In this example we search 10 films that contain cadmium for one with a band gap of 0.322 eV, within 0.060 eV. Each candidate's band gap is calculated in turn with LDA in VASP 6.6.1. The table below lists the mean nearest-neighbour distance of each candidate, taken from earlier calculations.

| candidate | crystal structure | film | mean nearest-neighbour distance (Å) |
|---|---|---|---|
| Zn2CdTe3(11-20) | P3m1 | 6.5 Å | 2.5960 |
| Mg9CdHg2(111) | – | 8 Å, Hg at the surface | 3.0200 |
| CdNiPt2(010) | C2/m | 4.1 Å | 2.5565 |
| ZnCdSb3I(010) | Cc | 10.0 Å | 2.7004 |
| Mg2CdSn3(100) | – | 11 Å, Cd at the surface | 2.8958 |
| MgCdTe2(11-20) | P3m1 | 6.8 Å | 2.7269 |
| InCdAg(110) | Fmmm | 9.3 Å | 2.7891 |
| CdSb(100) | Pbca | 12.8 Å | 2.7612 |
| ZnCd2Sn3O9(0001) | – | 15 Å, Zn at the surface | 2.0287 |
| Mg3Cd3Sn2(0001) | – | 10 Å, Cd at the surface | 3.0658 |

We can use earlier results for films that contain cadmium here: those with a larger mean nearest-neighbour distance mostly have a smaller band gap, so this guides the choice. Our first calculation is for InCdAg(110), and it gives 0.000 eV. Too low. Following the rule of thumb, we move to a smaller mean nearest-neighbour distance and try ZnCdSb3I(010) (2.7004 Å), which gives 0.313 eV. This is within the tolerance, so this crystal is the one we were looking for.